**Data on BaTiO3 (cubic perovskite): mean nearest-neighbour distance versus share of Ba replaced by Sr**

Calculations with PBE in the unnamed plane-wave code were used to determine at which share of Ba replaced by Sr the mean nearest-neighbour distance of BaTiO3 (cubic perovskite) comes to 2.1312 Å, within 0.0020 Å. Runs are available at 0, 33.3, 66.7 and 100 % and at no other settings, which means the setting in question can only be one of these.

At 0 %, the first value obtained is 2.1761 Å.

With the first run placed at an extreme setting and its result too high, the remaining choices all lay on one side of it. The search therefore continued with 33.3 %, and the result there was 2.1585 Å.

A linear estimate from the last two results places the target near 85 %. The closest setting available is 100 %, where the value is 2.1313 Å.

Since the value is within the tolerance, the search ends at this run, having used three runs in total.